This section seeks the biaxial strain in the (001) plane that brings the mean nearest-neighbour distance of GaIn3As4 (Pmm2) to 2.5631 Å within 0.0010 Å, using a series of PBEsol calculations in VASP. The set of settings at which calculations were possible is limited to -1, 0, +1 and +2 %.

The starting point is 0 %, for which the calculation returns 2.5480 Å. Given that the present result is too low, and given that stretching a crystal usually moves its atoms apart, the appropriate next setting is +1 %. It gives 2.5558 Å. A straight line through the preceding two runs meets the target at approximately +1.9 %. Since +2 % is the nearest setting available, the calculation is made there, giving 2.5638 Å. The result is therefore within the tolerance, and the search concludes.